**Sn (diamond): search over pressure for a target lattice parameter a**

Calculations with GFN1-xTB in tblite 0.8.0 were used to find the pressure that brought the lattice parameter a of Sn (diamond) to 6.438 Å, within 0.003 Å. The runs were limited to 0, 0.5, 1, 1.5 and 2 GPa. No other settings were possible.

Started at 0 GPa. Result: 6.506 Å. Result too high. Because pressure usually shortens the lattice parameters, the search moved to 1 GPa, which returned 6.471 Å.

Fitting a straight line to the last two runs gave about 1.94 GPa. The closest setting on hand, 2 GPa, was run next and gave 6.437 Å. That met the target within the tolerance. The search was closed after three runs.